# Search over biaxial strain in the (0001) plane for a chosen band gap of MgO (wurtzite)

For MgO (wurtzite) I look for the biaxial strain in the (0001) plane that brings the band gap to 3.39 eV, give or take 0.02 eV, using PBE in FLEUR. The settings available to me are 0, +0.75, +1.5 and +2.25 %, and no others.

Starting point: 0 %, giving 3.42 eV.

My first run was at one end of the range of settings, and its value came out too high. That leaves only settings on one side, so I ran +0.75 % next. It gives 3.33 eV. I end the search without a match. 3.39 eV lies between the results for 0 % and +0.75 %, which are neighbours, yet both miss by more than the tolerance. 0 % comes nearest with 3.42 eV. Interpolating linearly between them, I would expect 3.39 eV at about +0.25 %.